We look for the pressure at which the lattice parameter a of Zn4SiGeSn2O12 (R3) reaches 5.1536 Å, within 0.0030 Å, using SevenNet-0 in SevenNet. Only the settings 0, 2.5, 5 and 10 GPa are available for runs.

The first run, at 0 GPa, gives 5.1699 Å. So far the result is too high. Given that pressure usually shortens the lattice parameters, 2.5 GPa is the natural next step, and it gives 5.1520 Å. The target of 5.1536 Å is thus met within the tolerance after two runs. Between the runs, an interpolation puts exactly 5.1536 Å at about 2.28 GPa.